### Screening crystals that contain indium for a given value of minimum direct gap

This section searches 16 crystals that contain indium for one whose minimum direct gap is 1.592 eV, within 0.070 eV. Each candidate is calculated in turn with PBEsol in GPAW. The mean atomic mass of each candidate is already known and is listed below.

| candidate | mean atomic mass (u) |
|---|---|
| In2O3 (Pbcn) | 55.53 |
| ScInB2O6 (R-3) | 27.74 |
| AlInHgTe4 (I-4) | 121.83 |
| InSbOF5 (C2/m) | 43.45 |
| AlIn5N6 (P31m) | 57.09 |
| ScInN2 (Pmmn) | 46.95 |
| InCuCl4 (R-3m) | 53.36 |
| AlIn3P4 (I-42m) | 61.92 |
| ScInN2 (Pm) | 46.95 |
| Al3In2B3N8 (Pm) | 28.44 |
| AlGa2InSb4 (Pmm2) | 96.04 |
| Al3InSn2O8 (Cm) | 40.08 |
| KInP2S7 (C2) | 40.03 |
| VInO4 (P2/c) | 38.29 |
| Al3In2As5 (Imm2) | 68.52 |
| AlGa4InAs6 (Cm) | 72.52 |

Since earlier results for crystals that contain indium show that those with a higher mean atomic mass mostly have a smaller minimum direct gap, the mean atomic mass of each candidate offered a guide to where its minimum direct gap would lie.

The first result is that of ScInB2O6: 4.408 eV. This is too high, so a crystal with a higher mean atomic mass is next: AlInHgTe4, whose mean atomic mass is 121.83 u. It gives 0.988 eV. The last two results, joined by a straight line, point to a mean atomic mass of about 105.21 u. Running AlGa2InSb4 (96.04 u), the nearest remaining, gives 0.175 eV. With AlGa2InSb4, the result moved in the wrong direction, so the mean atomic mass does not fully determine the outcome. The search continues from here. With the value too low, a candidate with a lower mean atomic mass follows. AlIn3P4, whose mean atomic mass is 61.92 u, gives 1.192 eV. With the value too low, a candidate with a lower mean atomic mass follows. InCuCl4, whose mean atomic mass is 53.36 u, gives 0.995 eV. For InCuCl4, the value moved away from the target. The mean atomic mass is evidently not the only factor, and the search continues. With the value too low, a candidate with a lower mean atomic mass follows. VInO4, whose mean atomic mass is 38.29 u, gives 1.592 eV. This crystal is the one that was looked for, and the search ends after six runs.